The target is a formation energy of -0.48 eV/atom, within 0.05 eV/atom, and the candidates are 9 crystals that contain bromine. Calculations with PET-OMAD-S in UPET 0.3.1 are run for one candidate after another.

Earlier calculations provide the volume per atom for every candidate, as shown in the following table.

```
candidate	structure	volume per atom (Å³)
Ag5IBrCl3	Imm2	22.1
Na2PbPBr	Cmmm	28.3
CsKIBr	P4mm	46.2
K2PbPBr	Cmmm	34.3
Rb2PbPBr	Cmmm	37.4
Cs2SnPbBr3Cl3	Cmmm	36.8
Cs2ScCuBr6	P4/mmm	30.5
Cu2AuBr3	P3m1	23.5
CsSnBrCl2	P4/mmm	35.0
```

Previous results for crystals that contain bromine point to a common trend, in which candidates with a larger volume per atom mostly have a lower formation energy. This trend is used to pick the next candidate.

The first crystal to be calculated is Rb2PbPBr, and the result is -0.55 eV/atom.

To bring the value up, the next candidate should have a smaller volume per atom. The choice is Cs2SnPbBr3Cl3, at 36.8 Å³, which gives -1.44 eV/atom.

The value for Cs2SnPbBr3Cl3 went in the wrong direction, despite what the volume per atom suggested. The volume per atom alone does not fix the result, so the search carries on. Because the value is too low, the search turns to Cu2AuBr3, which has a smaller volume per atom (23.5 Å³). The calculation gives -0.15 eV/atom.

From the last two points, a straight line predicts a volume per atom of roughly 26.9 Å³. The nearest remaining crystal is Na2PbPBr, with 28.3 Å³. It yields -0.45 eV/atom.

With this result inside the tolerance, the crystal is identified, and the workflow stops after four runs.